A target density among crystals of space group C2 that contain nitrogen

Among 9 crystals of space group C2 that contain nitrogen, the aim is to find one with a density of 9.901 g/cm³, within 0.200 g/cm³, by calculating the density with PET-OMat-S in UPET 0.3.1 for one candidate after another. For every candidate the mean atomic mass is already known, as listed below.

```
candidate,mean atomic mass (u)
Mg3Zn3Al4N8,27.17
Al2In5N7,51.87
Mg3Zn3Ga4N8,36.67
Ta3Nb3C2N4,75.13
Ta4Nb2CN2,105.52
Ge3Sn3N8,49.01
Mg3Zn3In4N8,46.69
HfTiN2,63.59
Ta3Nb3C5N,74.64
```

Earlier results for crystals of space group C2 that contain nitrogen show that those with a higher mean atomic mass mostly have a higher density, which guides the choice among these candidates.

1. The search starts with Mg3Zn3Al4N8, which gives 3.920 g/cm³.
2. Since the result is too low, the next candidate has a higher mean atomic mass. This is Ta3Nb3C5N, at 74.64 u, and it gives 10.150 g/cm³.
3. Next, because the value is too high, comes Al2In5N7, whose mean atomic mass of 51.87 u is lower. Its result is 6.022 g/cm³.
4. Too low a result calls for a higher mean atomic mass, and HfTiN2, with 63.59 u, gives 9.816 g/cm³.

Since this is within the tolerance of the target value, this crystal is the one that was looked for, found after four runs.